### Search over biaxial strain in the (0001) plane for a chosen mean nearest-neighbour distance of VC (WC type)

The mean nearest-neighbour distance of VC (WC type) depends on the biaxial strain in the (0001) plane, and r2SCAN runs in VASP are used to find where it reaches 2.1323 Å, within 0.0020 Å. Runs are available only at the following settings: -2, -1, 0, +1 and +2 %.

The first run, at 0 %, gives 2.1117 Å.

The result is too low, and because stretching a crystal usually moves its atoms apart, the search moves to +2 %. This run gives 2.1310 Å.

With this result inside the tolerance, the workflow finishes after two runs.